The aim was to find the biaxial strain in the (001) plane at which Si2N2O (Cmc2_1) attained a maximum zone-centre phonon frequency without LO shift of 1035.11 cm⁻¹ within 3.00 cm⁻¹. Calculations were performed with PBEsol in the unnamed code. Only the settings 0, +1, +2 and +3 % were available for the calculations.

We started at 0 % and obtained 1052.91 cm⁻¹.

With the first result too high at an end of the available range, all remaining candidates lay on a single side. +1 % was tried next and gave 1035.72 cm⁻¹.

This value fell within the tolerance, so the search was concluded after two runs.